This section looks for the biaxial strain in the (001) plane at which the volume per atom of Cu2Sb (P4/nmm) comes to 16.359 Å³ (to within 0.030 Å³). The calculations use PBE in the unnamed code. Calculations can be run only at the following settings: -1.5, -0.75, 0, +0.75 and +1.5 %.

The first run, at +1.5 %, gives 16.925 Å³. As things stand the result is too high. We know that stretching a crystal usually gives it more volume, and this points towards +0.75 %. That setting gives 16.792 Å³. From the last two runs, a linear estimate places the target near -1.69 %. The run at -1.5 %, the nearest available, yields 16.369 Å³. Since this is close enough to 16.359 Å³, the search ends at this point.

Taken together, the runs form the table below, arranged in the order in which they were made.

| strain (%) | volume per atom (Å³) |
|---|---|
| 1.5 | 16.925 |
| 0.75 | 16.792 |
| -1.5 | 16.369 |